At what biaxial strain in the (110) plane does BaSrTi2O6 (Fm-3m) reach a strain normal to the plane of 0.71 %, within 0.10 %? I addressed this with a series of rigid-ion Morse calculations in LAMMPS. Calculations can be carried out only at the following settings: -2.4, -1.2, +1.2 and +2.4 %.

The initial calculation at -2.4 % resulted in 1.53 %.

Given that a crystal that is stretched in a plane usually gets thinner across it, and that the value so far was too high, the appropriate next setting was -1.2 %. At this setting I found 0.74 %.

This lies within the tolerance around the target of 0.71 %, so I ended the search after two runs.